This section describes how I searched 15 crystals of space group P3m1 for a band gap of 1.51 eV (within 0.20 eV), computing the band gap for each candidate in turn with HSEsol in VASP. The crystal structures had been relaxed with PBE before these calculations.

The following table lists the mean atomic mass of each candidate, which was known before the search.

```
candidate	mean atomic mass (u)
Mg2SeS	40
CsInWMoO8	55
ScGaN2	36
In3SbAsP	95
Cd2AsCl	84
WMoTeO9	46
Si5Ge	36
GaInAsP	73
Hg4Te3Se	158
HfTi3O8	38
Al2SbP	52
Zn2Cd2SeS3	66
ZnIn6GeN8	59
AlGa2SbN2	53
PdPtAsI	126
```

Earlier results for crystals of space group P3m1 show that those with a higher mean atomic mass mostly have a smaller band gap. I used this to guide the choice of the next candidate. The band gap of PdPtAsI, the first candidate, is 0.00 eV. To raise the result, I turned to In3SbAsP, which has a lower mean atomic mass of 95 u. Its result is 0.00 eV. The value is below the target. Moving to a lower mean atomic mass, I calculated Zn2Cd2SeS3, whose mean atomic mass is 66 u, and found 1.53 eV. This meets the target: Zn2Cd2SeS3 has 1.53 eV, and I stopped after three runs.